Task: find which of 16 crystals of three elements had a maximum zone-centre phonon frequency without LO shift of 310.32 cm⁻¹, within 10.00 cm⁻¹. The maximum zone-centre phonon frequency without LO shift was calculated with PBE+D3(BJ) in CP2K, one candidate at a time. The table below records the volume per atom of the candidates, taken from earlier calculations.

```
candidate,volume per atom (Å³)
InAuSb2 (R3m),32.2
Al2PN (Pmn2_1),14.5
In5As4P (I-4),28.2
TlSbO2 (P4mm),19.1
Zn2TeS (P3m1),23.8
ZnHgSe2 (P3m1),26.2
Ga2TeSe (P-3m1),27.7
Sb2TeSe2 (R-3m),28.1
Al4Se3S (P3m1),23.7
ZnHgI4 (P-4m2),38.4
Ca2Hg3Si (R-3m),23.2
Al2GaAs3 (I-4m2),22.9
GaInSe2 (R3m),27.1
Sb2TeS2 (I4/mmm),25.2
Zn4TeS3 (Cm),21.6
Ca2Hg3Sn (R-3m),25.9
```

Guide for the choice: in earlier results for crystals of three elements, those with a larger volume per atom mostly had a lower maximum zone-centre phonon frequency without LO shift.

The search began with Sb2TeS2. Result: 298.53 cm⁻¹.

Result too low. Moved to a smaller volume per atom with Zn2TeS (23.8 Å³): 298.85 cm⁻¹.

The last result was below the target. Next was Ca2Hg3Si, chosen for its smaller volume per atom of 23.2 Å³, and it gave 234.25 cm⁻¹.

Against the rule of thumb, the value for Ca2Hg3Si moved further from the target. So the volume per atom was not the only factor, and the search continued. Since the value was too low, the next candidate needed a smaller volume per atom. TlSbO2, at 19.1 Å³, was run and gave 433.33 cm⁻¹.

Fitting a straight line to the last two results pointed to a volume per atom of about 21.6 Å³. Next was Zn4TeS3, with 21.6 Å³, the nearest available. Result: 313.06 cm⁻¹.

The value fell within the tolerance, so the search ended with this crystal.